## Which of the crystals of space group P4mm that contain oxygen meets a target formation energy?

From a pool of 9 crystals of space group P4mm that contain oxygen, one candidate at a time is calculated with revTPSS in VASP, with the goal of finding a formation energy of -1.1242 eV/atom to within 0.0500 eV/atom. The mean atomic mass, already known for every candidate, is listed below.

```
candidate  mean atomic mass (u)
PbZrO3                     69.3
CrWO6                      41.5
WMoO6                      47.0
WTeO6                      50.9
K2TaNbO6                   44.8
HfPbO3                     86.7
ZrTiSn2O6                  47.3
WSO6                       39.0
ZrTiPb2O6                  64.9
```

Among crystals of space group P4mm that contain oxygen, previous calculations show that a higher mean atomic mass generally accompanies a lower formation energy. The selection is informed by this correlation. We begin with WMoO6, for which the formation energy is -1.8935 eV/atom. As this falls short of the target, a crystal with a lower mean atomic mass is chosen next: WSO6, with 39.0 u, which gives -1.1523 eV/atom. The target is reproduced within the tolerance, and this crystal is accordingly selected.